Finding the share of Zn replaced by Mg that gives Zn2SnO4 (spinel) the wanted Debye temperature

The task here is to find the share of Zn replaced by Mg at which Zn2SnO4 (spinel) has a Debye temperature of 482 K, allowing 7 K either way. The calculations use MACE-MPA-0 in MACE. The settings at which I am able to carry out runs are 0, 25, 50, 75 and 100 %.

My first run is at 75 %. The result is 518 K. The value is too high. With only one run I cannot tell in which direction to move, so I try 25 % next and obtain 443 K.

The linear estimate from the last two runs puts the target at about 51 %. The nearest setting I can use is 50 %, and there I get 480 K. The result is close enough to the target, so I end the search after three runs.